The aim here is to find the biaxial strain in the (001) plane at which KTaO3 (cubic perovskite) has a volume per atom of 12.566 Å³, give or take 0.050 Å³, using calculations with PBE in VASP 6.6.1. Only certain settings are open to the calculations here, namely -2.4, -1.2, 0, +1.2 and +2.4 %.

The opening run is made at 0 % and returns 13.073 Å³.
Because stretching a crystal usually gives it more volume, a value that is too high points towards -1.2 %. Running that setting yields 12.819 Å³.
The linear estimate from the two latest runs is about -2.4 %. Running at -2.4 %, the nearest possible setting, gives 12.569 Å³.
That is within the tolerance, so the search stops here.